Which of 12 indium-doped crystals has a change in volume per atom of 1.58 %, to within 0.10 %? Each candidate is calculated in turn with PBEsol in Quantum ESPRESSO 7.5.

The distance to the site's neighbours of each candidate, known from earlier calculations, is listed below.

| candidate | crystal structure | defect | mean distance to neighbours (Å) |
|---|---|---|---|
| SiGeSn2 | R3m | In-doped, cell of 28 atoms | 2.596 |
| ZnAu2SnTe4 | I-42m | In-doped, cell of 32 atoms | 2.813 |
| Ti2AlN | P6_3/mmc | In-doped, cell of 32 atoms | 2.917 |
| AuPd | P4/mmm | In-doped, cell of 32 atoms | 2.833 |
| Hf2GeO6 | C222 | In-doped, cell of 36 atoms | 2.013 |
| SiGeO4 | I4_1md | In-doped, cell of 36 atoms | 2.044 |
| Cd2HgSeS2 | P3m1 | In-doped, cell of 24 atoms | 2.586 |
| SiC | wurtzite | In-doped, cell of 36 atoms | 2.132 |
| MoSiC2 | R3m | In-doped, cell of 28 atoms | 2.196 |
| Ge | diamond | In-doped, cell of 32 atoms | 2.570 |
| Nb2AlC | P6_3/mmc | In-doped, cell of 32 atoms | 3.002 |
| Hg2TeSe | R3m | In-doped, cell of 28 atoms | 2.709 |

The choice is guided by earlier results for indium-doped crystals: in these, the change in volume per atom is mostly smaller where the distance to the site's neighbours is larger. Starting with In-doped SiGeSn2, the result is -0.66 %. As the result is too low, the search moves to a smaller distance to the site's neighbours, choosing In-doped Hf2GeO6 (2.013 Å). This gives 3.05 %. On a linear estimate, the target corresponds to a distance to the site's neighbours near 2.244 Å. Among the remaining crystals In-doped MoSiC2 is closest, at 2.196 Å, and its result is 2.96 %. Too high, so In-doped Ge is chosen next for its larger distance to the site's neighbours of 2.570 Å. Its result is 1.52 %. The search is complete after four runs, as this is the crystal sought.